## Finding the strain along [001] under uniaxial stress that gives La2Zr2O7 (Fd-3m) the wanted band gap

Goal: find the strain along [001] under uniaxial stress at which La2Zr2O7 (Fd-3m) has a band gap of 4.078 eV, give or take 0.008 eV. Method: RPBE in VASP. Before these calculations, the structures had been relaxed with r2SCAN. Calculations were possible at 0, +1.5, +3 and +4.5 %, and at no other settings.

Run 1 at +1.5 % comes out at 4.056 eV. That's too low, and one run doesn't show which way to go, so the next is at 0 %. It gives 4.096 eV. No setting hits the target. 0 % and +1.5 % are neighbours and their results bracket 4.078 eV, yet both fall outside the tolerance. Best of the two is 0 % at 4.096 eV. Interpolating linearly, the target would be reached near +0.7 %.